**A target maximum zone-centre phonon frequency without LO shift among crystals of three elements**

A maximum zone-centre phonon frequency without LO shift of 1255.88 cm⁻¹, within 30.00 cm⁻¹, is sought among 11 crystals of three elements. Candidates are calculated one after another with PET-MAD-S 1.6 in UPET 0.3.1. For each candidate, the bulk modulus was calculated earlier. These values appear below.

```json
[
  {"candidate": "GaB4N5", "structure": "R3m", "bulk modulus (GPa)": 306.5},
  {"candidate": "ZrTi7S8", "structure": "P-6m2", "bulk modulus (GPa)": 121.1},
  {"candidate": "WMoC", "structure": "P3m1", "bulk modulus (GPa)": 289.0},
  {"candidate": "La3ScC", "structure": "Pm-3m", "bulk modulus (GPa)": 38.1},
  {"candidate": "GaBP2", "structure": "Ima2", "bulk modulus (GPa)": 113.6},
  {"candidate": "TaSi4C5", "structure": "Imm2", "bulk modulus (GPa)": 207.8},
  {"candidate": "LaGa3Ag", "structure": "I-4m2", "bulk modulus (GPa)": 75.5},
  {"candidate": "Si3Ge2Sn5", "structure": "R3m", "bulk modulus (GPa)": 53.3},
  {"candidate": "CuAu2Sn3", "structure": "P6_3/mmc", "bulk modulus (GPa)": 80.7},
  {"candidate": "TiAl2Cu", "structure": "P4/mmm", "bulk modulus (GPa)": 118.3},
  {"candidate": "ScZrN2", "structure": "R-3m", "bulk modulus (GPa)": 211.9}
]
```

Among crystals of three elements, a higher bulk modulus mostly goes with a higher maximum zone-centre phonon frequency without LO shift, according to earlier results. The search made use of this. The first calculation, for GaBP2, gives 708.59 cm⁻¹. This lies below the target. A higher bulk modulus is needed. GaB4N5 has 306.5 GPa and gives 1247.09 cm⁻¹. This crystal is the one sought. The search needed two runs in total.